### Finding a suitable minimum direct gap among crystals of four elements

The task was to find which of 12 crystals of four elements had a minimum direct gap of 1.5 eV, within 0.2 eV. The minimum direct gap was calculated with r2SCAN in VASP for one candidate at a time.

The table below gives the mean atomic mass of every candidate, which was known before the search.

```
candidate   structure  mean atomic mass (u)
Pb8Te4SeS3       R-3m                 146.4
Zn2CdSeS2       I-4m2                  64.4
YNbPb2O6       P4/mmm                  69.2
BaCaTi2O6        Amm2                  36.9
LiCNO             R3m                  12.2
Hf2SiSnO8       I-4m2                  52.6
TiSi2GeO8        P3m1                  25.4
MgHgTeSe         Pmm2                 107.9
Cs2KAlI6        Fm-3m                 109.3
Sr3HfTi2O9       Cmmm                  45.4
Ga2In6Te7S       Amm2                 109.6
MgIn4HgS8       F-43m                  67.2
```

Among crystals of four elements, a higher mean atomic mass had mostly come with a smaller minimum direct gap in earlier results, so this trend was followed when picking candidates.

The first candidate was Hf2SiSnO8, with a calculated minimum direct gap of 4.2 eV.

Because the result was too high, the search turned to a higher mean atomic mass. Ga2In6Te7S, with a mean atomic mass of 109.6 u, gave 0.2 eV.

Because the result was too low, the search turned to a lower mean atomic mass. YNbPb2O6, with a mean atomic mass of 69.2 u, gave 1.5 eV.

The result was within the tolerance, so this crystal was the one looked for.